Which of 10 crystals that contain cobalt has a shear modulus of 102.5 GPa, within 4.0 GPa? We calculate the shear modulus with PBEsol in the unnamed plane-wave code, one candidate at a time. The table lists the volume per atom of every candidate, taken from earlier calculations.

| candidate | volume per atom (Å³) |
|---|---|
| Mg2CoNi4RhC2 (I4/mmm) | 11.041 |
| CoNiRu2 (Pmmm) | 11.870 |
| ZrCo6Si6 (P6/mmm) | 11.707 |
| LiAlCo4Se8 (F-43m) | 18.177 |
| FeCo8Ni3 (P-31m) | 10.470 |
| CoPt7 (Fm-3m) | 14.602 |
| ZrCo2 (cubic Laves) | 13.116 |
| In3CoNi2 (Cmmm) | 16.719 |
| Al2Co (CdI2 type) | 13.313 |
| TiCo3Rh3Mo (P4mm) | 12.452 |

The choice follows a trend seen in earlier results for crystals that contain cobalt. Those with a larger volume per atom mostly have a lower shear modulus. We begin the search with TiCo3Rh3Mo and obtain 155.1 GPa. The value is too high. Next comes In3CoNi2, whose volume per atom of 16.719 Å³ is larger, and it gives 60.1 GPa. Linear estimate: a volume per atom of about 14.815 Å³. Among the remaining crystals, CoPt7 (14.602 Å³) comes nearest, and its result is 89.5 GPa. The last two results, on a straight line, place the target at a volume per atom near 13.666 Å³. Al2Co lies closest with 13.313 Å³ and gives 63.0 GPa. Against the rule of thumb, Al2Co leaves us further from the target, which shows the limits of the volume per atom as a guide. Since the value lies below the target, we move to a smaller volume per atom and take ZrCo2, at 13.116 Å³. It yields 100.3 GPa. The result lies within the tolerance of the target, which makes this the crystal we seek.